### Searching crystals of space group P-4m2 for a given Young's modulus

Problem: from 12 crystals of space group P-4m2, find a crystal with a Young's modulus of 38.2 GPa (tolerance 4.0 GPa). The Young's modulus is computed with PBEsol in VASP 6.6.1 for one candidate at a time. Earlier calculations have already determined the mean nearest-neighbour distance of each candidate. These values are listed here.

```
candidate	mean nearest-neighbour distance (Å)
CdCuO2	2.02
Cd3HgTe4	2.81
Cd2TeS	2.62
Al4AsP3	2.38
MgCuO2	1.95
MgZnCd2O4	2.04
Ga4AsP3	2.37
Al3InSb2As2	2.58
ScAlAs2	2.51
CuAgI2	2.64
In4AsP3	2.56
Ga3InP4	2.38
```

For crystals of space group P-4m2, earlier results suggest that a larger mean nearest-neighbour distance usually comes with a lower Young's modulus, so the choice follows that trend.

The calculation for CdCuO2, the first candidate, gives a Young's modulus of 85.9 GPa. This is too high, so a crystal with a larger mean nearest-neighbour distance is taken next: Ga3InP4, with 2.38 Å. It gives 116.2 GPa. The rule of thumb fails for Ga3InP4, whose result moved away from the target. The mean nearest-neighbour distance is a guide, not a complete description, and further candidates are needed. A candidate with a larger mean nearest-neighbour distance should bring the value down. The next one is Cd3HgTe4, whose mean nearest-neighbour distance is 2.81 Å, and it gives 38.0 GPa. With a result this close to 38.2 GPa, this crystal is the one looked for, and the search is complete.